This search concerns 12 crystals that contain zinc, of which one with a formation energy within 0.0900 eV/atom of −2.4016 eV/atom is to be found. Each candidate is evaluated separately in Quantum ESPRESSO 7.5 with PBEsol. Earlier calculations provide the mean nearest-neighbour distance for every candidate, as shown below.

| candidate | mean nearest-neighbour distance (Å) |
|---|---|
| Zn2SeS (P3m1) | 2.3527 |
| ZnCd3Se4 (Pm) | 2.5391 |
| MgZnO2 (P4/mmm) | 2.1184 |
| MgZnCd2 (Heusler) | 2.9047 |
| Zn3Te2Se (P-3m1) | 2.7338 |
| Mn2ZnCdTe4 (Cm) | 2.6819 |
| ZnNiAg (P-62m) | 2.4620 |
| Zn5CdTe2S4 (Cm) | 2.3869 |
| HfZn2SiO6 (R3) | 1.8728 |
| Mg2Zn2SiSnO8 (Imm2) | 1.8762 |
| Sc2ZnGeN4 (P-6m2) | 2.0314 |
| ScZn2Te3F (P-6m2) | 2.6422 |

The choice of candidates is guided by earlier results for crystals that contain zinc, in which a larger mean nearest-neighbour distance mostly goes with a higher formation energy.

1. The search begins with Mn2ZnCdTe4, giving −0.1292 eV/atom.
2. Since the value was above the target, HfZn2SiO6 was tried next, with a smaller mean nearest-neighbour distance of 1.8728 Å. The result was −2.4178 eV/atom.

With this result inside the tolerance, the search among the crystals was concluded after two runs.